Finding the strain along [001] under uniaxial stress that gives W2MoSi6 (C222) a target volume per atom

Using r2SCAN+rVV10 in VASP 6.6.1, we looked for the strain along [001] under uniaxial stress at which the volume per atom of W2MoSi6 (C222) equals 13.234 Å³ to within 0.005 Å³. The settings open to us are -1.5, -1, -0.5 and 0 %, and no runs are possible in between.

Starting from 0 %, the result is 13.268 Å³.

Our current value is too high. Physics points the way here: stretching a crystal usually gives it more volume. Following that, we moved to -0.5 % and obtained 13.237 Å³.

That is close enough to the target of 13.234 Å³, and no further runs are needed.